A formation energy of -1.2513 eV/atom, within 0.0600 eV/atom, is sought among 10 crystals that contain tantalum. For this purpose, the candidates are calculated individually with UPET at the PET-OMAD-S level.

The candidates are listed below together with their volume per atom, taken from earlier calculations.

```
candidate	volume per atom (Å³)
Ta5Sb4 (I4/m)	20.5
HfTiTaN3 (P3m1)	10.4
TaGe2 (Fddd)	15.8
TaSi (Pnma)	15.0
Ti3Ta3Si2B (P-62m)	14.8
TaVN2 (P31m)	10.2
TaSi5Ge6 (C2)	22.0
TaWB2 (R-3m)	11.4
TaSi3SnC3 (Pmm2)	14.4
TaWN2 (Imm2)	10.4
```

Candidates were chosen with reference to earlier results for crystals that contain tantalum, which show that a larger volume per atom mostly goes with a higher formation energy.

The search is started with TaWN2, which gives -0.8677 eV/atom. With the result above the target, TaVN2 is selected next for its smaller volume per atom of 10.2 Å³. This yields -1.2306 eV/atom. A value of -1.2306 eV/atom is obtained for TaVN2, which meets the target after two runs.